The question here is at which pressure the lattice parameter a of LiAgSb2F12 (R-3m) reaches 5.501 Å, within 0.020 Å. Calculations with PBEsol in VASP 6.6.1 are used to answer it. Within this work, runs are possible at 0, 2.5, 5, 7.5 and 10 GPa and at no other settings.

The first run, at 0 GPa, gives 5.686 Å.

It is known that pressure usually shortens the lattice parameters. With the present value too high, the next run therefore uses 2.5 GPa, which yields 5.510 Å.

Since this result is close enough to the target of 5.501 Å, the search ends.